# Choice of biaxial strain in the (0001) plane for a required mean nearest-neighbour distance in SiGe4SnN8 (R3m)

This memo tracks a search on SiGe4SnN8 (R3m). The biaxial strain in the (0001) plane is varied until the mean nearest-neighbour distance is 1.9134 Å within 0.0010 Å. All runs use PET-OMat-S+D3(BJ) in UPET. Runs are possible at -1, -0.5, 0, +0.5 and +1 % only.

Run 1 at 0 % gives 1.9023 Å. The last result was too low. The next step follows because stretching a crystal usually moves its atoms apart. It is +1 %, which gives 1.9134 Å. This falls within the tolerance, and the search is done.